For TaB2 (P6/mmm), the strain along [11-20] under uniaxial stress is sought at which the density equals 12.49 g/cm³ to within 0.01 g/cm³. The calculations use PBEsol in Quantum ESPRESSO. The runs are restricted to the settings -3.6, -2.4, -1.2 and 0 %. Intermediate values cannot be computed.

At 0 %, the first calculation yields 12.42 g/cm³. It is known that stretching a crystal usually lowers its density. With the current value too low, this points to -2.4 % as the next setting, which gives 12.57 g/cm³. The last two runs, joined by a straight line, point to about -1.1 %. At -1.2 %, the nearest setting available, the result is 12.49 g/cm³. The run at -1.2 % gives 12.49 g/cm³, which meets the target. Three runs were needed in total.

The following table gives every run described so far, in order of execution.

```
strain (%)  density (g/cm³)
0                     12.42
-2.4                  12.57
-1.2                  12.49
```